# Tuning the mean nearest-neighbour distance of Sr2ZrPbO6 (Fm-3m) by pressure

At what pressure does Sr2ZrPbO6 (Fm-3m) have a mean nearest-neighbour distance of 2.2065 Å, within 0.0020 Å? Calculations with PBEsol in VASP answer this. Runs exist for 0, 2.5, 5 and 7.5 GPa only.

Starting at 0 GPa yields 2.2396 Å.
The value so far is too high. Since pressure usually brings the atoms closer together, the next setting is 2.5 GPa, on the side this points to. It gives 2.2281 Å.
On a straight line through the previous two results the target falls at about 7.2 GPa. Running at 7.5 GPa, the nearest setting, gives 2.2072 Å.
With that, the result lies within the tolerance, and the search stops after three runs.